The aim is to locate the biaxial strain in the (0001) plane for which the volume per atom of YAlO3 (R-3c) comes to 10.50 Å³ within 0.02 Å³, using SevenNet-0+D3(BJ) in SevenNet. We can run the calculation at 0, +0.75, +1.5 and +2.25 % and at no other setting.

A first calculation at 0 % comes out at 10.19 Å³. Because stretching a crystal usually gives it more volume, a result that is too low points toward +0.75 %. Running that setting gives 10.29 Å³. Drawing a straight line through the two most recent points puts the target near +2.33 %, so the next run is at +2.25 %, the closest setting available, and it yields 10.51 Å³. The result is within the tolerance, which ends the search after three runs.